### Setting the share of P replaced by As to reach a chosen mean nearest-neighbour distance in Fe2P (P-62m)

The task is to set the share of P replaced by As so that the mean nearest-neighbour distance of Fe2P (P-62m) is 2.27 Å, give or take 0.01 Å. We use PET-OMat-S calculations in UPET 0.3.1. Only the following settings are possible for the runs: 0, 33.3, 66.7 and 100 %.

The first result, at 100 %, is 2.35 Å.

The search started at one end of the range, and the result was too high. That leaves only the settings on one side. I chose 33.3 % for the next run. The result was 2.27 Å.

This is within the tolerance, and the search is finished.